On the longitudinal speed of sound of crystals of space group Pmmm and the search for a target value

Among 8 crystals of space group Pmmm, we seek one with a longitudinal speed of sound of 5.56 km/s within 0.10 km/s. The longitudinal speed of sound is calculated for one candidate at a time with PET-MAD-S 1.6 in UPET 0.3.1.

The mean nearest-neighbour distance of each candidate, known from earlier calculations, is listed below.

```
candidate   mean nearest-neighbour distance (Å)
TiNbSi2                                   2.590
Ta3AgPtW3                                 2.766
Ta3Al5                                    2.741
Nb3AgPtW3                                 2.770
YScIn2N4                                  2.307
Ta3MoC4                                   2.205
TiVSi2                                    2.558
CdHg2SnSe4                                2.869
```

As earlier results for crystals of space group Pmmm show, candidates whose mean nearest-neighbour distance is larger usually have a longitudinal speed of sound that is lower. The search is steered by this trend.

We begin with Nb3AgPtW3, for which the longitudinal speed of sound comes out as 4.62 km/s. This result is too low, so a crystal with a smaller mean nearest-neighbour distance is chosen next: TiNbSi2, with a mean nearest-neighbour distance of 2.590 Å. It gives 6.33 km/s. From a straight line through the last two results, a mean nearest-neighbour distance of about 2.671 Å is expected to meet the target. The remaining candidate nearest to this is Ta3Al5, at 2.741 Å, giving 5.38 km/s. We report a negative outcome for this search. The available results, together with the rule used to guide it, place the mean nearest-neighbour distance of the wanted crystal between 2.590 Å and 2.741 Å. No candidate that remains untested falls in this window. Among the crystals evaluated, Ta3Al5 came closest, with 5.38 km/s.